### Finding a crystal of the desired mean nearest-neighbour distance among crystals that contain strontium

Among 9 crystals that contain strontium, one was sought whose mean nearest-neighbour distance came to 2.63 Å, to within 0.02 Å. The candidates were calculated one by one with PBEsol, using VASP.

For every candidate, the mean atomic mass had been known beforehand. The values are given below.

```
candidate	mean atomic mass (u)
SrHfSnPbO6 (P4/mmm)	68.80
SrCaN (P2/c)	47.24
Sr3NiO4 (Pm-3m)	48.19
BaSrLi2Br6 (P4/mmm)	71.83
BaSrSn2S6 (P-6m2)	65.47
Sr2CaReS6 (I4/m)	59.39
SrZrTiSnO6 (F-43m)	44.14
Sr2OF2 (Cmmm)	45.85
Sr6SbPN2 (P4/mmm)	70.65
```

For crystals that contain strontium, earlier work had found that the mean nearest-neighbour distance tended to be larger when the mean atomic mass was higher. This served as a guide in choosing candidates.

The search began with Sr6SbPN2, which gave 2.74 Å.

The value lay above the target. The next candidate therefore had a lower mean atomic mass: Sr2CaReS6, with 59.39 u, which gave 2.51 Å.

By a linear estimate through the last two results, the target lay at a mean atomic mass of about 65.26 u. Of those not yet calculated, BaSrSn2S6, at 65.47 u, came closest. It gave 2.71 Å.

The search ended without a match. Taken together with the rule that had guided it, the results indicated that the desired crystal would have its mean atomic mass between 59.39 u and 65.47 u, yet none of the candidates still untried fell within that range. The nearest value obtained was that of BaSrSn2S6, at 2.71 Å.